Finding the share of Be replaced by Ru that gives TiBe (CsCl type) the wanted heat capacity at 300 K

Goal: find the share of Be replaced by Ru at which TiBe (CsCl type) has a heat capacity at 300 K of 23.0 J/(K·mol of atoms), give or take 0.2 J/(K·mol of atoms). Method: PET-OMAD-S in UPET 0.3.1. For this check, the available settings are 0, 25, 50, 75 and 100 %, so the answer has to come from one of those.

Run 1 at 50 % comes out at 22.1 J/(K·mol of atoms). Below target. To see which way to go, the next run is at 25 %, with 21.1 J/(K·mol of atoms). A straight line through the last two runs reaches the target at about 72 %. The nearest available setting is 75 %, which gives 22.7 J/(K·mol of atoms). The value is closer but not there yet, so 100 % is next. It gives 23.1 J/(K·mol of atoms). Close enough to the target of 23.0 J/(K·mol of atoms). Done after four runs. Interpolated, the setting for exactly 23.0 J/(K·mol of atoms) is about 93.7 %.